## Adjustment of the density of Ag3Au (Cmmm) through the strain along [001] under uniaxial stress

The question addressed here is which strain along [001] under uniaxial stress yields a density of 12.240 g/cm³ for Ag3Au (Cmmm), within 0.010 g/cm³. It is answered by PBE calculations in SIESTA 5.4.2. Runs are possible at -1.5, 0, +1.5 and +3 % only, and no other settings were considered.

The search is started at 0 %, which yields 12.195 g/cm³.

Because stretching a crystal usually lowers its density, and the current value is too low, the search was moved to -1.5 %. There, 12.265 g/cm³ was obtained. The results for -1.5 % and 0 %, two adjacent settings, lie on either side of 12.240 g/cm³, and both lie outside the tolerance. -1.5 % gives the closest value, 12.265 g/cm³. A linear estimate between the two results places the target at about -1.0 %.